Goal: find which of 13 crystals of space group Cm has a band gap of 1.442 eV, within 0.060 eV. Candidates are calculated one at a time with LDA in GPAW. The crystal structures were relaxed beforehand with PBEsol.

Known mean atomic masses of the candidates:

```
candidate,mean atomic mass (u)
Si5Ge3,45
Al3Ga4P3N4,36
AlGa2InSe6,76
Cd7HgTe8,126
Al3InO6,29
Ga3InAsP3,61
Ge2BiSbSe5,97
LaTi2SbO6,45
GaAlSb2,85
Cd5HgTeSe5,107
CdSiO3,38
Mg2HfGeO6,40
Si2GeSnPbC3,61
```

In earlier results for crystals of space group Cm, the band gap is mostly smaller where the mean atomic mass is higher. This is used to pick candidates.

1. Cd7HgTe8 comes first and gives 0.342 eV.
2. The value falls short, so we choose a lower mean atomic mass. GaAlSb2, with 85 u, gives 0.000 eV.
3. The result for GaAlSb2 moved away from the target, against the rule of thumb, so mean atomic mass is not all that counts. The search continues. Since the value is too low, we pick Al3InO6, whose mean atomic mass is lower at 29 u. The result is 1.479 eV.

This crystal fits the target within tolerance, so the search stops here.